Among 9 elemental crystals, which reaches a Drude plasma energy of 3.278 eV to within 0.300 eV? SIESTA 5.4.2 calculations with RPBE, one candidate at a time, will tell. The volume per atom of each candidate is known from earlier calculations:

```
candidate  structure  volume per atom (Å³)
K                hcp                 67.09
Al               fcc                 16.36
K                bcc                 67.59
Na               bcc                 38.58
Ir               fcc                 14.71
Mg               hcp                 23.53
Ca               fcc                 42.33
Ba               fcc                 56.91
Ba               bcc                 58.62
```

The volume per atom serves as a guide here, since earlier results for elemental crystals show that a larger volume per atom mostly comes with a lower Drude plasma energy. The first candidate is Na, with a Drude plasma energy of 6.049 eV. The result is above the target. We move to a larger volume per atom and take Ba (fcc) (56.91 Å³), which gives 3.314 eV. The crystal fits the target 3.278 eV. The search is finished.